## Screening of crystals of space group C2/m that contain platinum for a target bulk modulus

Which of 8 crystals of space group C2/m that contain platinum has a bulk modulus of 215.60 GPa within 1.00 GPa? To answer this, the bulk modulus was calculated candidate by candidate using MACE-MPA-0 in MACE 0.3.16. The formation energy of each candidate, taken from earlier calculations, is listed below.

\begin{tabular}{lr}
\hline
candidate & formation energy (eV/atom) \\
\hline
ZnNi2Pt3 & -0.244 \\
Na4PtRuSb4 & -0.243 \\
MnFeNi4Pt2 & -0.174 \\
Co3Ni8Pt & 0.000 \\
Pt6SiGe3 & -0.489 \\
Ni12PdPt2 & 0.042 \\
Fe3Ni8Pt & -0.109 \\
Ni12Pd2Pt & 0.054 \\
\hline
\end{tabular}

For crystals of space group C2/m that contain platinum, earlier results indicate that the bulk modulus tends to be higher when the formation energy is higher. This was used to select the next candidate.

1. The calculation for MnFeNi4Pt2, taken first, yields 208.21 GPa.
2. Too low. Moving to a higher formation energy, the next candidate is Fe3Ni8Pt (-0.109 eV/atom), which yields 215.76 GPa.

For Fe3Ni8Pt, the calculated value of 215.76 GPa meets the target, and the search ends after two runs.